Tuning the volume per atom of AlCu (C2/m) by biaxial strain in the (001) plane

Here we look for the biaxial strain in the (001) plane at which the volume per atom of AlCu (C2/m) equals 14.06 Å³, within 0.02 Å³, based on PBEsol calculations in VASP. Runs are available only at the following settings: 0, +0.75, +1.5 and +2.25 %.

Starting at 0 %, the calculation gives 13.63 Å³. The value so far is too low. Since stretching a crystal usually gives it more volume, the next setting to try is +0.75 %, and it gives 13.77 Å³. From a straight line through the two latest results, the target should be reached at roughly +2.30 %. At +2.25 %, the nearest setting available, the result is 14.06 Å³. That is within the tolerance, so the search ends here.